For In2O3 (R-3c), the volume per atom depends on the strain along [1-100] under uniaxial stress. Runs with PBEsol in VASP are used to find where it equals 12.761 Å³, within 0.010 Å³. Runs are possible at -4.5, -3, -1.5 and 0 % and at no other setting.

The search starts at 0 %, where the value is 12.789 Å³. The current value is too high. Since stretching a crystal usually gives it more volume, the setting should move accordingly. The next run uses -1.5 %. Its value is 12.738 Å³. No available setting meets the target of 12.761 Å³. The two neighbouring settings -1.5 % and 0 % give results on either side of it. Both miss the tolerance. The nearest result is that of -1.5 %, which gives 12.738 Å³. Linear interpolation places the target at about -0.8 %.